For NiPtIr2Si4 (Amm2), the question is which biaxial strain in the (010) plane gives a density of states near the Fermi level of 0.384 states/eV per atom, within 0.004 states/eV per atom. Calculations with PBE, run in SIESTA, are used to answer it. All structures were first relaxed with PBEsol. Only then were the listed properties calculated, with a different method. The data set covers the settings -3.6, -2.4, -1.2 and 0 % and no others.

A first calculation at 0 % yields 0.281 states/eV per atom. Run one used an extreme setting and fell short of the target. With only one direction left to try, -1.2 % came next and gave 0.311 states/eV per atom. A linear estimate from the last two results puts the target near -4.1 %. We run the closest available setting, -3.6 %, and obtain 0.394 states/eV per atom. The results at -3.6 % and -1.2 % bracket the target. A run at -2.4 %, in between, gives 0.384 states/eV per atom. That result is close enough to the target of 0.384 states/eV per atom, and no further runs are needed.